# Matching a required band gap within crystals of space group R3

The search covers 8 crystals of space group R3 and seeks a band gap of 1.7 eV, within 0.1 eV. The band gap of each candidate is calculated separately with LDA in VASP.

The formation energy of the candidates, as obtained in earlier calculations, is summarised in the following table.

| candidate | formation energy (eV/atom) |
|---|---|
| Al5InN6 | -1.45 |
| Zn6TeSe5 | -0.60 |
| Mg2TiGeO6 | -2.95 |
| Si11Ge | 0.01 |
| GaIn2BiO6 | -1.87 |
| Al4Ni3Pt | -0.78 |
| Si11C | 0.09 |
| Al4Pt3Rh | -1.04 |

Among crystals of space group R3, a higher formation energy mostly goes with a smaller value of band gap, according to earlier results. The search makes use of this.

The first candidate is Si11C, with a band gap of 0.2 eV. The result lies below the target. The search therefore moves to Al4Pt3Rh, whose formation energy is lower at -1.04 eV/atom, and obtains 0.0 eV. The value for Al4Pt3Rh departs from the expected trend and moves away from the target. This shows that the formation energy is not the sole influence. The search continues. To raise the value, the next candidate is GaIn2BiO6, with a lower formation energy of -1.87 eV/atom. Its result is 1.7 eV. This is the crystal that was looked for, and the search ends.